At what biaxial strain in the (0001) plane does Na3Sb (P6_3/mmc) arrive at a strain normal to the plane of -0.155 %, give or take 0.040 %? The search below answers this with PBEsol calculations in VASP. Runs are available at -2, -1, +1 and +2 % and at no other settings.

Starting at -1 %, the calculation returns 0.203 %. It is known that a crystal that is stretched in a plane usually gets thinner across it. Since the value found so far is too high, the search shifts accordingly to +1 %, where the result is -0.178 %. With that, the target of -0.155 % is met within the tolerance, and two runs turned out to be enough. Judging by interpolation between the runs, exactly -0.155 % lies at around +0.88 %.